For C (single layer), the biaxial strain in its plane is sought at which the minimum optical phonon frequency equals 825.6 cm⁻¹ within a tolerance of 0.6 cm⁻¹. The calculations use LCBOP in LAMMPS. At settings other than 0, +0.8, +1.6 and +3.2 %, no runs could be done.

At 0 %, the first calculation yields 820.6 cm⁻¹. The value from the first run is too low, and that run used the extreme setting. Accordingly, the search continues on the one remaining side with +1.6 %, which gives 829.0 cm⁻¹. A straight line fitted through the two latest points meets the target near +0.95 %. The closest setting available, +0.8 %, yields 825.5 cm⁻¹. With this value the tolerance is met, and the search is complete.